Among 11 films with (110) faces, the aim is an electron affinity of 3.9 eV (tolerance 0.1 eV). Candidates are calculated one by one using RPBE in GPAW. These calculations start from structures relaxed with PBE. Earlier calculations give the band gap of each candidate:

| candidate | crystal structure | film | band gap (eV) |
|---|---|---|---|
| NaAgO(110) | half-Heusler | 4.0 Å | 0.7 |
| SiGeO4(110) | C222_1 | 15.2 Å | 4.2 |
| AlAs(110) | zinc blende | 22.3 Å | 1.0 |
| MgO(110) | – | 10 Å, Mg at the surface | 2.1 |
| ZrSnSe4(110) | Imma | 5.4 Å | 0.7 |
| SiC(110) | zinc blende | 9.3 Å, H-capped | 2.1 |
| BeS(110) | zinc blende | 12.1 Å | 4.4 |
| SiSn(110) | zinc blende | 6.4 Å, H-capped | 1.6 |
| Si(110) | Ia-3 | 9.4 Å, H-capped | 0.5 |
| ZnS(110) | zinc blende | 3.8 Å | 3.1 |
| Ga2AsP(110) | Pmc2_1 | 6.9 Å | 1.5 |

Guided by earlier results for films with (110) faces, in which the electron affinity is mostly smaller where the band gap is larger, the search proceeds accordingly.

We start with ZnS(110), which gives 2.9 eV. The value is too low. Next comes Ga2AsP(110), with a smaller band gap of 1.5 eV, giving 3.5 eV. The result falls short of the target. We turn to NaAgO(110), whose band gap is smaller at 0.7 eV, and obtain 3.8 eV. This is the crystal sought, and the search ends after three runs.